For ZrB2 (P6/mmm), which biaxial strain in the (10-10) plane gives a strain normal to the plane of 0.33 % within 0.03 %? Calculations with r2SCAN in the unnamed plane-wave code decide. Restriction: the setting is limited to -1, -0.5, +0.5 and +1 %.

Run 1 (+0.5 %): -0.15 %.
It is known that a crystal that is stretched in a plane usually gets thinner across it. With the value too low, the search moves to -1 %, which gives 0.32 %.
This is close enough to the target, and the search ends here after two runs.